**Finding a wanted density among crystals that contain tellurium**

Among 11 crystals that contain tellurium, I wanted to find one with a density of 3.0 g/cm³, allowing 0.1 g/cm³. Rather than calculating all of them, I computed the density with PBEsol+SOC in VASP 6.6.1 for one candidate after another.

To guide the search, I use the mean atomic mass, which is known for all candidates and given below.

```
candidate  structure  mean atomic mass (u)
TeSe          P4/mmm                 103.3
CdHgTeSe        Pmm2                 129.9
GeTe       rock salt                 100.1
Mg5ZnTe6       P-31m                  79.4
MgZnTe2        P-4m2                  86.2
CdTe       rock salt                 120.0
MgTe        wurtzite                  76.0
Mg4As2Te       P-6m2                  53.5
ZnTe       rock salt                  96.5
HgZnTe2        P-4m2                 130.3
ZnCdTe2        P-4m2                 108.2
```

In earlier results for crystals that contain tellurium, the mean atomic mass and the density have mostly risen together, a higher mean atomic mass going with a higher density. I follow this trend in picking the next candidate.

1. The search starts with TeSe. Its density is 6.5 g/cm³.
2. As the value is too high, I went on to MgTe, whose mean atomic mass of 76.0 u is lower. The calculation gives 3.8 g/cm³.
3. This is too high, so I turned to a crystal with a lower mean atomic mass: Mg4As2Te, whose mean atomic mass is 53.5 u. It gives 3.0 g/cm³.

The search is over: this is the crystal that meets the target of 3.0 g/cm³.